**Finding the thickness of a film with (11-20) faces at which GaAlN2 (R3m) reaches a set electron affinity**

The question is at which thickness of a film with (11-20) faces the electron affinity of GaAlN2 (R3m) comes to 3.361 eV, within 0.020 eV. The runs use r2SCAN in VASP. The choice of setting is limited to 4.7, 6.3, 7.8 and 9.4 Å.

Run 1 is at 6.3 Å. It gives 3.480 eV. This is too high. The direction is not yet known, so a second run is made at 4.7 Å. It gives 3.762 eV. The step made things worse. At 9.4 Å, on the other side, the run gives 3.369 eV. This is within the tolerance. The search ends.